## Looking through films that contain tin for a crystal of the right ionisation energy

The question is which of 15 films that contain tin has an ionisation energy of 8.5 eV, within 0.2 eV. The ionisation energy is calculated for one candidate at a time with HSE06 in VASP 6.6.1. All structures used here come from an earlier relaxation with r2SCAN.

The band gap values below come from earlier calculations, one for each candidate.

```
candidate        crystal structure             film  band gap (eV)
Sn2Te5(010)                   C2/m            8.6 Å           1.13
SnSiO4(110)                 C222_1           15.4 Å           4.41
SnPb2Se3(11-20)              P-3m1            4.3 Å           1.87
SiSn(11-20)               wurtzite  4.2 Å, H-capped           3.40
SnPbTeS(100)                  Pmmn            8.7 Å           0.98
GeSn2N4(010)                P2_1/m            8.3 Å           1.08
SnTe(110)                rock salt            9.1 Å           0.97
Sn3TeSeS(11-20)               P3m1            8.5 Å           1.26
SnO2(0001)                  P3_221            8.3 Å           3.41
SnSe(110)                rock salt            8.4 Å           1.22
ZnSnAs2(110)                 I-42d            8.3 Å           1.08
ThPdSn(110)           half-Heusler           14.2 Å           0.34
SnPbTe2(110)                P4/mmm            9.5 Å           0.72
BeSnSb2(110)                 I-42d           19.2 Å           0.46
TiSnS4(110)                   Imma            7.5 Å           1.44
```

Among films that contain tin, the earlier results show a trend: a larger band gap mostly comes with a higher ionisation energy. This tells us where to look.

The first candidate, TiSnS4(110), gives 6.7 eV.

The value is below the target. A crystal with a larger band gap is needed, so I took SiSn(11-20) (band gap of 3.40 eV), and it gives 5.8 eV.

Against the trend, SiSn(11-20) ends up further from the target. That means the band gap does not account for everything. Since the result is too low, I moved to a crystal with a larger band gap, namely SnSiO4(110) (4.41 eV), which gives 9.6 eV.

The value is above the target. A crystal with a smaller band gap is needed, so I took SnO2(0001) (band gap of 3.41 eV), and it gives 8.6 eV.

So this is the one, and the search ends after four runs.